Which of 13 crystals of space group P4/mmm has a Fermi velocity of 10.843 ×10⁵ m/s, within 0.300 ×10⁵ m/s? The Fermi velocity is computed one candidate at a time with optB88-vdW in CP2K 2026.2. Candidates and their known mean atomic mass:

| candidate | mean atomic mass (u) |
|---|---|
| TaMoC2 | 75 |
| ZnPt | 130 |
| TiAlPt2 | 116 |
| KCuF2 | 35 |
| NaCuF2 | 31 |
| CuAgF2 | 52 |
| NaBi | 116 |
| PtPbTeSe | 152 |
| ZnNi | 62 |
| ZnPtTeSe | 117 |
| Nb2CN | 53 |
| AlGaCo2 | 54 |
| TaVC2 | 64 |

The choice uses a trend from earlier results for crystals of space group P4/mmm: where the mean atomic mass is higher, the Fermi velocity is mostly higher too.

CuAgF2 goes first and gives a Fermi velocity of 1.723 ×10⁵ m/s.

Fell short. Next, ZnPt, whose mean atomic mass is higher at 130 u, gives 11.027 ×10⁵ m/s.

That is the one, so no further candidates need to be checked.